This search uses PBE0@PBE in GPAW to find the thickness of a film with (110) faces at which SiO2 (I-42d) reaches a minimum direct gap of 6.256 eV within 0.006 eV. Before these calculations, the structures had been relaxed with another method, PBE. The available settings are 7.1, 8.9, 10.7 and 12.5 Å. Any answer therefore has to be one of these values.

Our first calculation is at 12.5 Å. The result is 6.374 eV.
We started at the edge of the range of settings. That result was too high, which left only the settings on one side as candidates. Of these, 10.7 Å came next, with a result of 6.346 eV.
Since the last step helped but did not reach the target, we take 7.1 Å, further along, and get 6.257 eV.
That is close enough to the target of 6.256 eV, and no further runs were needed. In total the search took three runs.